At which share of Sb replaced by Te does Al2GaInSb4 (Cm) have a lattice parameter a of 14.853 Å, within 0.010 Å? The calculations below, done with PET-OMat-S in UPET 0.3.1, answer this. Settings other than 0, 6.25, 12.5 and 25 % cannot be run.

Run one, at 12.5 %: 14.902 Å.

Too high. One point does not tell which way to move, so the next run is at 0 % and gives 14.820 Å.

Drawing a straight line through the last two results puts the target near 5.0 %. I ran the nearest setting, 6.25 %, and got 14.859 Å.

That is within the tolerance of the target, so the search ends here.